At what isotropic strain does La2O3 (P-3m1) have a shortest interatomic distance of 2.280 Å, within 0.005 Å? This is determined by calculation, using PBEsol in the unnamed plane-wave code. Calculations can only be run at the following settings: -5.33, -4.04, -3.31 and 0 %.

At 0 % the result is 2.349 Å. The result stands too high, and stretching the lattice lengthens the bonds. On that basis -3.31 % is chosen next and gives 2.281 Å. The value falls within tolerance, which concludes the search after two runs.